# Finding a wanted shear modulus among crystals of four elements

The task is to identify, from 11 crystals of four elements, a crystal whose shear modulus equals 15.7 GPa within 3.0 GPa. I proceed candidate by candidate, calculating the shear modulus with PBEsol in VASP.

The table below gives the mean nearest-neighbour distance for each candidate, as obtained in earlier calculations.

| candidate | mean nearest-neighbour distance (Å) |
|---|---|
| MgCdGe2O6 (R3) | 1.9327 |
| ScAlGa2N4 (Pm) | 1.9285 |
| SrPtTeO6 (P312) | 2.0283 |
| Si4GeSnC2 (I-4) | 2.0694 |
| CaCu2SnSe4 (I-42m) | 2.4924 |
| Be3Cd3Se5S (P3m1) | 2.3225 |
| CsGeBrCl2 (P4/mmm) | 2.8525 |
| Ba2CuIO2 (R-3m) | 2.3482 |
| AlGaTeS2 (Imm2) | 2.3418 |
| Sn3TeSeS (Cm) | 2.9147 |
| Al2In2Sb3As (Pm) | 2.6358 |

In earlier results for crystals of four elements, the mean nearest-neighbour distance and the shear modulus have mostly moved in opposite directions, a larger mean nearest-neighbour distance going with a lower shear modulus. I follow this trend in picking the next candidate. I began with Al2In2Sb3As, for which the shear modulus comes out as 23.6 GPa. Too high. The next choice is therefore CsGeBrCl2, with a larger mean nearest-neighbour distance of 2.8525 Å. Its result is 15.8 GPa. With this, I have found the crystal sought. The search took two runs.